The question is at which biaxial strain in the (010) plane the volume per atom of PtIrSiGe (Pm) reaches 15.000 Å³, within 0.020 Å³. Calculations with PBEsol in VASP 6.6.1 provide the answer. Only the settings -1.5, -0.75, 0, +0.75 and +1.5 % can be examined, as the runs are restricted to these values.

A first run at 0 % produces 15.108 Å³.

Because stretching a crystal usually gives it more volume, a result that is too high points to the side of the range where -1.5 % lies, and the run at that setting gave 14.887 Å³.

According to a linear estimate from the last two runs, the target lies near -0.73 %. At -0.75 %, the nearest setting available, the calculation yields 14.998 Å³.

This meets the target: at -0.75 % the value is 14.998 Å³, reached after three runs.